Target: a minimum direct gap of 2.01 eV for Mg2Cd4Se3S3 (P3m1), within 0.01 eV, reached by adjusting the pressure. Each run is an HSE06@PBE calculation in GPAW. Relaxation of the structures was done earlier, with r2SCAN, a different method. Runs can be performed at the following settings only: 0, 2, 4, 6 and 8 GPa.

At 0 GPa, the first result is 1.86 eV.

An extreme setting was used first and produced a result below the target. Only one side of the range is left to search. 4 GPa gave 2.01 eV. The target is reached within the tolerance, and the search is stopped.